Target: a minimum direct gap of 4.07 eV, within 0.10 eV. Candidates: 10 crystals of space group C2/m that contain chlorine. Method: PBEsol+D3(BJ) in GPAW 26.7.0, one candidate per run. Structures were taken from a prior relaxation with PBE+D3(BJ).

The following table lists the candidates with their mean atomic masses, which are known beforehand.

| candidate | mean atomic mass (u) |
|---|---|
| Mg2CdCl6 | 41.5 |
| MgCdCl4 | 46.4 |
| Mg2ZnCl6 | 36.3 |
| InAgCl4 | 60.7 |
| AlCl3 | 33.3 |
| LiBiCl4 | 59.6 |
| ZnCd2Cl6 | 55.9 |
| InAuCl4 | 75.6 |
| CaMg2Cl6 | 33.5 |
| Mg2BrCl3 | 39.1 |

In earlier results for crystals of space group C2/m that contain chlorine, mean atomic mass and minimum direct gap mostly change in opposite directions. Candidates are chosen accordingly.

First run: CaMg2Cl6, with a minimum direct gap of 4.96 eV. Since the value is above the target, Mg2CdCl6 is chosen next for its higher mean atomic mass of 41.5 u. It yields 4.02 eV. With this result the target of 4.07 eV is met. This is the crystal sought.